Identification of a crystal with a specified product of resistivity and mean free path among crystals of three elements

It is asked which of 9 crystals of three elements has a product of resistivity and mean free path of 16.949 ×10⁻¹⁶ Ω m², within 0.300 ×10⁻¹⁶ Ω m². The product of resistivity and mean free path is calculated with PBEsol in VASP 6.6.1 for one candidate at a time. Values of the volume per atom are available from earlier calculations for all candidates and are summarised in the following table.

```
candidate,structure,volume per atom (Å³)
RuWC,R3m,11.51
FeCoNi,I4mm,10.65
La2HC,R-3m,18.90
InNi3Sn2,P6/mmm,16.79
HfNb2C3,Immm,11.36
HfMoSi,Fmmm,15.87
AlCoCu2,P3m1,11.82
Al3Rh2Ru,P4/mmm,13.13
NbW2Mo,P4mm,16.00
```

In earlier results for crystals of three elements, the product of resistivity and mean free path mostly rises with the volume per atom, a larger volume per atom going with a larger product of resistivity and mean free path. This trend guides the selection.

For the first candidate, HfNb2C3, the calculation gives 10.079 ×10⁻¹⁶ Ω m². The value is too low. The next candidate is therefore NbW2Mo, whose volume per atom is larger, at 16.00 Å³, and for which 8.042 ×10⁻¹⁶ Ω m² is obtained. For NbW2Mo, the result departs from the target instead of approaching it. The volume per atom therefore cannot be the sole guide, and the search goes on. To raise the result, a crystal with a larger volume per atom is required, and La2HC, with 18.90 Å³, is selected. It gives 17.836 ×10⁻¹⁶ Ω m². To lower the result, a crystal with a smaller volume per atom is required, and InNi3Sn2, with 16.79 Å³, is selected. It gives 16.747 ×10⁻¹⁶ Ω m². The target of 16.949 ×10⁻¹⁶ Ω m² is met within the tolerance, and the search among the crystals ends here.